Using MACE and MACE-MPA-0, the mean nearest-neighbour distance is calculated for candidates from a set of 10 crystals that contain zinc, one at a time, until a value within 0.02 Å of 3.12 Å is found.

Known values of mean atomic mass for all candidates:

```json
[
  {"candidate": "Zn3CdO4 (P-43m)", "mean atomic mass (u)": 46.57},
  {"candidate": "ZnFe2Ni3 (P4/mmm)", "mean atomic mass (u)": 58.86},
  {"candidate": "Zn3AsP (Pmm2)", "mean atomic mass (u)": 60.41},
  {"candidate": "Zn2Cu4GeSnSe8 (Amm2)", "mean atomic mass (u)": 75.50},
  {"candidate": "MgZnGeO4 (Imma)", "mean atomic mass (u)": 32.33},
  {"candidate": "GdZn (CsCl type)", "mean atomic mass (u)": 111.31},
  {"candidate": "CaZnCd2O4 (P1)", "mean atomic mass (u)": 49.28},
  {"candidate": "Sc2ZnSnO6 (P-6m2)", "mean atomic mass (u)": 37.00},
  {"candidate": "ZnNiO2 (R-3m)", "mean atomic mass (u)": 39.02},
  {"candidate": "ZrTiZn2O6 (R3)", "mean atomic mass (u)": 36.58}
]
```

Earlier results for crystals that contain zinc show that those with a higher mean atomic mass mostly have a larger mean nearest-neighbour distance. This guides the choice of candidates.

1. The search begins with Zn3CdO4, which gives 2.04 Å.
2. The value is too low. GdZn, with its higher mean atomic mass of 111.31 u, is calculated next and yields 3.13 Å.

This is the crystal that was looked for. No further candidates are examined.